We looked for the biaxial strain in the (0001) plane at which the density of Al3SbAs2 (P3m1) comes to 3.941 g/cm³, allowing a tolerance of 0.006 g/cm³. Each run used r2SCAN+D3(BJ) in VASP. Bear in mind that we can only look at -1, -0.5, 0, +0.5 and +1 %, since those are the settings for which runs can be done here.

The search begins at 0 %, which gives 3.959 g/cm³. The value so far is too high. Since stretching a crystal usually lowers its density, the next setting to try is +1 %, which gives 3.897 g/cm³. A straight-line estimate through the last two runs lands at about +0.29 %. Since +0.5 % is the nearest available setting, that was run next, giving 3.928 g/cm³. No setting reaches the target within the tolerance. The target of 3.941 g/cm³ lies between the results for 0 % and +0.5 %, which are neighbours, but neither is close enough. The nearer one is +0.5 %, with 3.928 g/cm³. A straight line between the two results would hit the target at about +0.29 %.